To identify a crystal with a band gap of 2.72 eV (tolerance 0.20 eV) among 10 crystals that contain sodium, PBE+D3(BJ) calculations were run in Quantum ESPRESSO for one candidate at a time. Values of the mean nearest-neighbour distance from earlier calculations are given for all candidates in the table that follows.

```
candidate   structure  mean nearest-neighbour distance (Å)
RbNaCl2O8         R3m                               1.6969
NaHO           P2_1/m                               1.4301
NaBiO2           P4mm                               2.2521
NaGa2AgBr8       Amm2                               2.4419
Na4SrS2F2      P4/mmm                               2.4577
NaSbTe2          R-3m                               3.0967
NaI          I4_1/amd                               3.0975
NaF         rock salt                               2.3226
NaHS              R3m                               1.7546
NaSbTe2        P4/mmm                               3.0511
```

Among crystals that contain sodium, earlier results showed that the band gap was mostly smaller where the mean nearest-neighbour distance was larger, and candidates were chosen accordingly.

The first candidate was NaF, for which the band gap came out as 6.26 eV. Since the value exceeded the target, the next candidate had a larger mean nearest-neighbour distance. This was NaI (3.0975 Å), which gave 2.65 eV. This value agreed with the target of 2.72 eV within the tolerance, and the crystal was taken as the one sought.